## Finding the share of Sb replaced by Bi that gives Sb4Te3Se3 (C2/m) a chosen density

The density of Sb4Te3Se3 (C2/m) is to be brought to 7.568 g/cm³, within 0.070 g/cm³, by choosing the share of Sb replaced by Bi. r2SCAN+D3(BJ) calculations in VASP 6.6.1 are used. The possible settings are 0, 25, 50, 75 and 100 %. Values between them were not calculated.

A first calculation at 50 % yields 6.894 g/cm³. This lies below the target. To find the direction, a run at 0 % follows. It yields 6.143 g/cm³.

The last two runs define a straight line. It meets the target at about 95 %. The next run is at 100 %, the nearest setting. The result is 7.542 g/cm³. The result lies within the tolerance. No further runs were needed.